The aim was to find the strain along [001] under uniaxial stress for which the volume per atom of Li4AsH (I4_1/a) equals 14.65 Å³ within 0.01 Å³. All runs used r2SCAN+D3(BJ)-ATM in the unnamed plane-wave code. Calculations are available only at the following settings: -2.25, -1.5, -0.75 and 0 %.

The search started at 0 % with a result of 14.71 Å³. Because stretching a crystal usually gives it more volume, a value that is too high indicates on which side the target lies. The next run was therefore made at −0.75 % and yielded 14.67 Å³. Continuing in the same direction, the calculation at −1.5 % gives 14.62 Å³. Between the neighbouring settings −1.5 % and −0.75 %, the computed values enclose the target of 14.65 Å³, yet both lie outside the tolerance. The best available result is therefore that of −0.75 %, 14.67 Å³. On linear interpolation, the target would be reached at approximately −1.05 %.